Which of 15 crystals of space group R-3m has a transverse speed of sound of 3.389 km/s, within 0.200 km/s? We calculate the transverse speed of sound with PET-OMat-S+D3(BJ) in UPET, one candidate at a time. Earlier calculations provide the mean nearest-neighbour distance of every candidate, as listed here.

| candidate | mean nearest-neighbour distance (Å) |
|---|---|
| BP | 1.85 |
| Si3Ge3N8 | 1.89 |
| SrMgSe2 | 2.85 |
| TaVO4 | 2.08 |
| Hf3Si3N8 | 1.97 |
| ZnSiN2 | 1.99 |
| Ba2PI | 3.31 |
| MgPbN2 | 2.30 |
| Mg2PI | 2.71 |
| Ti3Si3N8 | 1.91 |
| Sc2Al2InN5 | 2.15 |
| Zr3Si3N8 | 1.98 |
| GaInCu2O4 | 1.91 |
| MgSnN2 | 2.23 |
| AlP | 2.29 |

Earlier results for crystals of space group R-3m show that those with a larger mean nearest-neighbour distance mostly have a lower transverse speed of sound. We use this to guide the choice among the candidates.

First up is AlP. Its transverse speed of sound is 4.266 km/s.

Too high. The next candidate should have a larger mean nearest-neighbour distance, so we pick Mg2PI, with 2.71 Å, and get 2.802 km/s.

The value lies below the target, so we turn to MgPbN2, whose mean nearest-neighbour distance of 2.30 Å is smaller. It comes out at 3.256 km/s.

This is the crystal we were looking for.